Target: a volume per atom of 9.392 Å³ ± 0.005 Å³ for Mg3ZnO4 (R-3m). Parameter varied: strain along [11-20] under uniaxial stress. Method: PBE+D3(BJ), VASP. The available settings are limited to -1, -0.5, 0, +0.5 and +1 %, and each run uses one of these.

Starting at −0.5 %, the calculation yields 9.420 Å³.
At this stage the result is too high, and stretching a crystal usually gives it more volume. Setting −1 % is therefore run next. It gives 9.393 Å³.
That lies within the tolerance, and no further runs are needed.